# Searching crystals that contain yttrium for a wanted bulk modulus

Among 9 crystals that contain yttrium, I searched for one with a bulk modulus of 161 GPa, to within 3 GPa, calculating candidates one by one with PET-OMat-S in UPET. I list the formation energy of each candidate here, as known from earlier calculations.

```
candidate,structure,formation energy (eV/atom)
Y3ScPt4Bi4,P-43m,-0.9812
YAl3Ga2N6,Cm,-1.0539
YScGaN3,Cmmm,-1.1314
YHg,R-3m,-0.3900
LaYGa4Rh6,P6/mmm,-0.7818
YScN2,I4_1/amd,-1.8178
YScGaAu,F-43m,-0.6954
YNbPd,I4mm,-0.1982
YNbCS,R3m,-0.9860
```

Earlier results for crystals that contain yttrium show that those with a higher formation energy mostly have a lower bulk modulus. I use this to guide the choice.

I start with YScN2, which gives 172 GPa. Too high, so I move to a higher formation energy and pick YAl3Ga2N6 (-1.0539 eV/atom). The result is 160 GPa. This is the crystal I was looking for.